## Screening of crystals that contain titanium by formation energy

This entry records a search among 11 crystals that contain titanium for one with a formation energy of -0.6440 eV/atom, to within 0.0600 eV/atom. Candidates are calculated one after another using PBEsol in ABINIT 10.8.3.

The candidates and their known values of the mean atomic mass are listed below.

<table>
<tr><th>candidate</th><th>structure</th><th>mean atomic mass (u)</th></tr>
<tr><td>Ti3Ga4Mo3</td><td>Amm2</td><td>71</td></tr>
<tr><td>ZrTiVN3</td><td>I4mm</td><td>39</td></tr>
<tr><td>HfTiMo2Si4</td><td>Pm</td><td>66</td></tr>
<tr><td>Ti2Ag</td><td>I4/mmm</td><td>68</td></tr>
<tr><td>TiGe2SnO6</td><td>Fm-3m</td><td>41</td></tr>
<tr><td>MgTiAu2Ge2</td><td>R3m</td><td>102</td></tr>
<tr><td>Ti5WC3</td><td>Cm</td><td>51</td></tr>
<tr><td>TiSnPb2O6</td><td>R3m</td><td>68</td></tr>
<tr><td>TiAlNiCu</td><td>F-43m</td><td>49</td></tr>
<tr><td>Zr3TiS8</td><td>P-43m</td><td>48</td></tr>
<tr><td>Ba2ZrTiO6</td><td>P4/mmm</td><td>51</td></tr>
</table>

Earlier results for crystals that contain titanium show that those with a higher mean atomic mass mostly have a higher formation energy. This trend guides the choice of candidates here.

The first calculation, for Ba2ZrTiO6, yielded -3.2841 eV/atom. The value lies below the target. The next calculation was for MgTiAu2Ge2, which has a higher mean atomic mass (102 u), and the result was -0.3672 eV/atom. As the value is too high, the search moved to a lower mean atomic mass, choosing Ti3Ga4Mo3 (71 u). The calculation gave -0.3281 eV/atom. The result for Ti3Ga4Mo3 moved away from the target, contrary to the rule of thumb. The mean atomic mass is evidently not the sole factor. The search continues. As the value is too high, the search moved to a lower mean atomic mass, choosing HfTiMo2Si4 (66 u). The calculation gave -0.6004 eV/atom. This identifies the crystal in question, and no further candidates were examined.